This experiment determines, with PBEsol in VASP 6.6.1, the share of Te replaced by O at which ZnTe (zinc blende) has a volume per atom within 0.8 Å³ of 27.9 Å³. The protocol allows calculations at 0, 25, 75 and 100 % and at no intermediate or further settings.

First setting: 25 %. Result: 23.1 Å³. With the result below the target and only one point available, a probe at 100 % follows and yields 11.8 Å³.

The step went the wrong way, so the next run is at 0 %, on the other side. It gives 28.0 Å³. The value is within the tolerance, which ends the search after three runs. Interpolation between runs: exactly 27.9 Å³ at about 0.5 %.